**A crystal with a chosen minimum direct gap among crystals of space group Cm that contain sulfur**

The question was which of 12 crystals of space group Cm that contain sulfur comes to a minimum direct gap of 1.21 eV, within 0.10 eV. I calculated the minimum direct gap one candidate at a time with r2SCAN in VASP 6.6.1. The crystal structures themselves had been relaxed beforehand with PBE.

Below is a table of the candidates with their mean atomic mass, known in advance.

```
candidate	mean atomic mass (u)
SnPb2SeS2	112.70
Mg3ZnS4	33.32
Sn2Pb3SeS4	106.62
Cd2Pb8Te5S5	134.04
CsLiH4SO5	21.33
Pb6TeSe3S2	139.32
La4TeS3O4	70.28
Mg2TeS	52.07
La4S5O	73.19
ScInS3	51.19
Cd2SeS	83.96
In4Te2SeS	103.19
```

Since earlier results for crystals of space group Cm that contain sulfur show that a higher mean atomic mass mostly comes with a smaller minimum direct gap, I let this guide the choice.

I started with Pb6TeSe3S2, whose minimum direct gap came out at 1.06 eV.

Being too low, the result pointed to a crystal with a lower mean atomic mass. That was Cd2Pb8Te5S5, at 134.04 u, with a result of 1.18 eV.

That matches 1.21 eV, so this crystal is the one the search was after.